# Finding a crystal with a chosen electron affinity among films with (100) faces

The question is which of 8 films with (100) faces reaches an electron affinity of 2.930 eV, to within 0.040 eV. Each candidate is calculated in turn using r2SCAN+D3(BJ) in the unnamed code. All structures used here had first been relaxed with PBEsol.

Values of band gap from earlier calculations are collected for all candidates in the following table.

| candidate | crystal structure | film | band gap (eV) |
|---|---|---|---|
| Sr2ZrTiO6(100) | I4/m | 8.4 Å | 3.405 |
| MgZn2Te3(100) | – | 11 Å, Te at the surface | 2.346 |
| Mg5Zn10Te9Se6(100) | – | 11 Å, Se at the surface | 2.122 |
| Mg5Zn10Te9S6(100) | – | 11 Å, S at the surface | 1.892 |
| AlIn4As3P2(100) | I-4m2 | 4.2 Å | 1.897 |
| Zn5Se2S3(100) | C2 | 17.3 Å | 1.801 |
| AlIn2Sb2As(100) | Imm2 | 6.6 Å | 0.343 |
| Mg2SiSnN4(100) | I-4 | 4.7 Å | 1.162 |

Earlier results for films with (100) faces show that those with a larger band gap mostly have a smaller electron affinity. This was used to guide the choice of the next candidate.

AlIn4As3P2(100) is calculated first, with a result of 3.548 eV. The result is above the target, so we choose a crystal with a larger band gap, namely Sr2ZrTiO6(100) (3.405 eV). It gives 2.905 eV. The search stopped here, since this crystal gives the required value within the tolerance.